At which strain along [1-100] under uniaxial stress does the band gap of SnS2 (CdI2 type) come to 1.002 eV, within 0.008 eV? Calculations with LDA in Elk are used to answer this. Geometries come from a prior relaxation with PBE+D3(BJ). Only the following settings can be computed: -3.6, -2.4, -1.2 and 0 %.

The first run, at −3.6 %, gives 0.881 eV. Starting from an extreme setting gave a value that is too low. That leaves settings on one side only, and the next run, with −2.4 %, gives 0.951 eV. The linear estimate from the last two runs is about −1.5 %. The closest setting that can be run is −1.2 %, and it gives 1.001 eV. This meets the target within the tolerance. The search ends after three runs.